Calculations with r2SCAN-L in VASP were used to find the pressure at which the mean nearest-neighbour distance of Ba2TiTaO6 (Fm-3m) came to 2.1885 Å, to within 0.0008 Å. Runs were available for 0, 1.5, 3 and 4.5 GPa, and only for these.

Starting at 0 GPa, the calculation returned 2.1934 Å. It is known that pressure usually brings the atoms closer together. With the value too high, 3 GPa was chosen next and gave 2.1831 Å. A linear estimate from the last two runs put the target at about 1.4 GPa. The run was made at 1.5 GPa, the closest setting available, and gave 2.1881 Å. Since this met the target within the tolerance, the search was complete after three runs.